At which pressure does the volume per atom of Zr2Pb3O7 (I4/mmm) come to 14.144 Å³, within 0.050 Å³? This is answered by r2SCAN calculations carried out in the unnamed code. Calculations can be carried out only at 0, 3, 6 and 12 GPa.

Starting at 3 GPa, the result is 14.854 Å³. It is known that pressure lowers the volume per atom. With the current value too high, 6 GPa was therefore chosen next, and 14.588 Å³ was obtained.

A linear estimate from the last two runs puts the target near 11.0 GPa. At 12 GPa, the closest setting available, 14.121 Å³ is obtained. This result lies within the tolerance of the target value, so no further runs were made.